Search among crystals that contain tellurium for a specified volume per atom

Question: which of 11 crystals that contain tellurium has a volume per atom of 22.997 Å³, within 0.600 Å³? The volume per atom is calculated for one candidate at a time with PBE in GPAW.

Already available for all candidates is the mean atomic mass, shown below.

| candidate | structure | mean atomic mass (u) |
|---|---|---|
| LaTiTeO2 | P4/mmm | 69 |
| CdPb2Te2Se | P3m1 | 143 |
| GaTlTeSe | Fmmm | 120 |
| GaCuTe2 | R-3m | 97 |
| Ge2TeS | P4/mmm | 76 |
| ZnCd3Te2SeS | Cm | 96 |
| Al2TeC | R3m | 48 |
| In2TeN | R-3m | 93 |
| Ga3InTe4 | I422 | 104 |
| LaTe | rock salt | 133 |
| Ge3TeS2 | P-3m1 | 68 |

As earlier results for crystals that contain tellurium show, a higher mean atomic mass usually means a larger volume per atom. Candidates are chosen with this in mind.

A first calculation for LaTe returns 34.015 Å³.

With the result too high, the search moves to In2TeN, whose mean atomic mass is 93 u, a lower value. It yields 20.874 Å³.

The next choice follows a straight line through the last two results, which reaches the target at a mean atomic mass near 99 u. Nearest remaining is GaCuTe2 (97 u), with 23.013 Å³.

That matches the target of 22.997 Å³, and the search ends after three runs.